The task is to find the pressure at which RbV2SbO6 (I-42m) has a mean nearest-neighbour distance of 2.031 Å, within 0.001 Å. The runs use r2SCAN in VASP 6.6.1. Runs can be done only at 0, 3, 6 and 9 GPa.

The first run, at 0 GPa, gives 2.058 Å.
The value so far is too high. Since pressure usually brings the atoms closer together, the next setting is 3 GPa, which gives 2.048 Å.
A straight line through the last two runs reaches the target at about 8.1 GPa. The nearest available setting is 9 GPa, which gives 2.031 Å.
That result is close enough to the target of 2.031 Å, and the search stops after three runs.